Question: which of 14 crystals that contain magnesium has a minimum direct gap of 3.80 eV, within 0.20 eV? The minimum direct gap is calculated with PBEsol in the unnamed plane-wave code, one candidate at a time. Known mean nearest-neighbour distance, taken from earlier calculations, per candidate:

| candidate | mean nearest-neighbour distance (Å) |
|---|---|
| Mg4As2Te (P-6m2) | 2.583 |
| MgGeAs2 (I-42d) | 2.481 |
| NaMgBO3 (C2/c) | 1.684 |
| CaMg2As2 (P-3m1) | 2.720 |
| CaMg2ZnCd2S6 (Cm) | 2.435 |
| SrMg2F6 (P-3m1) | 2.112 |
| MgZn2Te3 (Cmc2_1) | 2.652 |
| Mg4ZnO5 (Immm) | 2.104 |
| MgHfO3 (R3c) | 2.032 |
| Sr2MgB2O6 (C2/m) | 1.660 |
| MgS (P6_3mc) | 2.446 |
| MgHfIn2O6 (P-3m1) | 2.089 |
| MgZn4S5 (R3m) | 2.328 |
| MgZnH3F (Amm2) | 1.830 |

For crystals that contain magnesium, earlier results indicate that the minimum direct gap is mostly smaller where the mean nearest-neighbour distance is larger. The search uses this to decide which candidate to try. MgHfIn2O6 is calculated first. It gives 1.46 eV. Too low. Next is a crystal with a smaller mean nearest-neighbour distance, Sr2MgB2O6 at 1.660 Å. Result: 4.69 eV. The last two results, joined by a straight line, point to a mean nearest-neighbour distance of about 1.778 Å. MgZnH3F, at 1.830 Å, is the closest left. It gives 2.00 eV. A linear estimate from the last two results gives a mean nearest-neighbour distance of about 1.716 Å. The nearest candidate left is NaMgBO3 (1.684 Å). Result: 3.69 eV. This is the crystal searched for. The search ends.